Search for the biaxial strain in the (001) plane that brings the in-plane stress of Hf4ZnSn (C2/m) to 2.24 GPa, within 0.40 GPa, using revPBE calculations in SIESTA. We are restricted to -3, -1.5, +1.5 and +3 %. Any other setting cannot be run.

Began at +3 % and got 4.77 GPa.
The result is too high, and more stretching needs more tensile stress. Moved to +1.5 % accordingly, which gives 2.45 GPa.
This is close enough to 2.24 GPa, so the search ends here, after two runs.